## Picking a crystal by its Drude plasma energy among crystals of three elements

The task: find, among 15 crystals of three elements, a crystal whose Drude plasma energy is 5.357 eV within 0.200 eV. We run PBEsol in the unnamed plane-wave code, one candidate at a time. Here is the Fermi velocity of each candidate, as found in earlier calculations.

| candidate | structure | mean Fermi velocity (×10⁵ m/s) |
|---|---|---|
| HfMo2N | Cmmm | 3.561 |
| ZrNbC2 | P-3m1 | 5.027 |
| NbVMo2 | F-43m | 6.416 |
| AlGaNi2 | P4/mmm | 6.927 |
| Mo2SbP | P-6m2 | 4.721 |
| Pt2WMo | P4/mmm | 4.162 |
| InAg2Sn | P4/mmm | 11.252 |
| MgAuSn | half-Heusler | 10.014 |
| MoSiC2 | R3m | 3.140 |
| WMoGe | P3m1 | 3.026 |
| Ti2CuMo | Heusler | 3.672 |
| ZrTiN2 | P4/mmm | 7.491 |
| Ni2SiGe | Pmm2 | 5.890 |
| TiTaNb2 | Heusler | 4.164 |
| TiNbMo2 | F-43m | 5.333 |

Earlier results for crystals of three elements show that those with a higher Fermi velocity mostly have a higher Drude plasma energy. We use this to choose the next candidate. First up is MgAuSn, which gives 6.613 eV. Too high. We move to a lower Fermi velocity and take ZrTiN2, with 7.491 ×10⁵ m/s, which gives 7.842 eV. ZrTiN2 went the wrong way despite its Fermi velocity. So Fermi velocity alone does not decide it, and the search goes on. Since that is too high, we choose Ti2CuMo, with a lower Fermi velocity of 3.672 ×10⁵ m/s, and obtain 4.655 eV. Drawing a line through the last two points, the target sits near a Fermi velocity of 4.513 ×10⁵ m/s. Mo2SbP comes closest with 4.721 ×10⁵ m/s and gives 4.961 eV. A linear estimate through the last two points suggests a Fermi velocity near 6.079 ×10⁵ m/s. Ni2SiGe, with 5.890 ×10⁵ m/s, is the nearest candidate left, and it gives 5.340 eV. This is the crystal we were after, found after five runs.